## Matching a set maximum zone-centre phonon frequency without LO shift across crystals that contain gallium

The search covers 11 crystals that contain gallium. Its aim is a maximum zone-centre phonon frequency without LO shift of 275.8 cm⁻¹, within 20.0 cm⁻¹. Each step is one calculation with CHGNet 0.3.0 in the chgnet package.

Earlier calculations provide the mean nearest-neighbour distance for all candidates. The table gives them.

```
candidate,mean nearest-neighbour distance (Å)
LiGaSeS (I2_12_12_1),2.3861
GaPt3 (Cu3Au type),2.7905
GaBO3 (R-3c),1.5140
CsGaRu2O6 (P4/mmm),1.9906
GaInCuO4 (R3m),1.9979
ScZnGaO4 (R3m),1.9913
ScGaN2 (R3m),2.0025
La2GaFeO6 (R-3),2.0867
GaAlAs2 (R3m),2.4786
GaInP2 (R3m),2.4276
Ga2AsP (P-4m2),2.4136
```

For crystals that contain gallium, the mean nearest-neighbour distance and the maximum zone-centre phonon frequency without LO shift tend to move in opposite directions. A larger mean nearest-neighbour distance usually means a lower maximum zone-centre phonon frequency without LO shift. The search uses this pattern. The search starts with GaAlAs2. The result is 226.7 cm⁻¹. The result falls short. Next comes Ga2AsP, with a smaller mean nearest-neighbour distance of 2.4136 Å. The calculation gives 225.8 cm⁻¹. The calculation for Ga2AsP did not bring the target closer. Clearly the mean nearest-neighbour distance does not decide alone. The search continues. A result that is too low calls for a smaller mean nearest-neighbour distance. The candidate LiGaSeS has 2.3861 Å. It yields 285.1 cm⁻¹. This crystal is the one that was looked for.